I want the biaxial strain in the (001) plane at which EuGa4 (I4/mmm) has a density of 6.53 g/cm³, to within 0.02 g/cm³. To find it, I run PBE calculations in VASP. For the calculations, I am limited to 0, +1.5, +3 and +4.5 %.

Starting at 0 %, I get 6.87 g/cm³. The result is too high. I know that stretching a crystal usually lowers its density, so the next setting is +3 %. It gives 6.64 g/cm³.

A straight line through the last two runs reaches the target at about +4.4 %. The nearest available setting is +4.5 %, which gives 6.53 g/cm³. This satisfies the tolerance, so no further run is needed.